### MgB2 (P6/mmm): pressure required for a given lattice parameter a

The pressure is sought at which MgB2 (P6/mmm) has a lattice parameter a of 3.059 Å (tolerance 0.002 Å). Runs are done with PW91 in VASP 6.6.1. Only 0, 3, 6 and 9 GPa are available as settings for the runs.

Starting at 9 GPa, the result is 3.030 Å. The result so far is too low, and pressure usually shortens the lattice parameters. On that basis the search continues with 6 GPa, which returns 3.044 Å. A straight line through the two latest points meets the target near 2.8 GPa, so 3 GPa is chosen. Result: 3.059 Å. The search ends here, since the result is close enough to the target. Total: three runs.